The aim is to find the pressure for which LuNbO4 (P-4m2) has a birefringence of -0.357, to within 0.001. Calculations with LDA, carried out in VASP, serve this purpose. Calculations can be performed only at the following settings: 0, 1.5, 3, 4.5 and 6 GPa.

A first calculation is carried out at 0 GPa and returns -0.383. Because the initial run employed an extreme setting and its result fell short of the target, the search can continue in one direction only. The setting 1.5 GPa is taken next and yields -0.377. The last two runs, joined by a straight line, indicate the target at roughly 6.5 GPa. The closest setting that can be used is 6 GPa, where the result is -0.357. The value falls within the accepted tolerance, which brings the search to an end after three runs.